Tuning the in-plane stress of Hg2Sb2Te5 (P-3m1) through the biaxial strain in the (0001) plane

The task is to determine the biaxial strain in the (0001) plane that brings the in-plane stress of Hg2Sb2Te5 (P-3m1) to 1.195 GPa ± 0.100 GPa, by calculations with PBE+D3(BJ) in VASP. Calculations are available only at -2, -1, +1 and +2 %.

At +1 %, the starting point, the result is 0.570 GPa.
The current result is too low, and more stretching needs more tensile stress. This points to +2 % as the next setting. The run there gives 1.145 GPa.
This meets the tolerance. The search is complete.